We want the maximum zone-centre phonon frequency without LO shift of ZnCdO2 (P-4m2) to be 487.7 cm⁻¹, within 0.7 cm⁻¹, and vary the strain along [100] under uniaxial stress to get there. The calculations use PBEsol in VASP 6.6.1. Possible runs are restricted to the settings -1.5, -0.75, 0, +0.75 and +1.5 %.

At 0 % the result is 495.4 cm⁻¹. This is too high, and one run does not show which way to go, so a second run is made at -1.5 %. It gives 502.9 cm⁻¹.

From the last two results, a straight line meets the target at roughly +1.54 %. The run at +1.5 %, the closest available, gives 488.1 cm⁻¹. That is close enough to the target 487.7 cm⁻¹, and the search ends after three runs.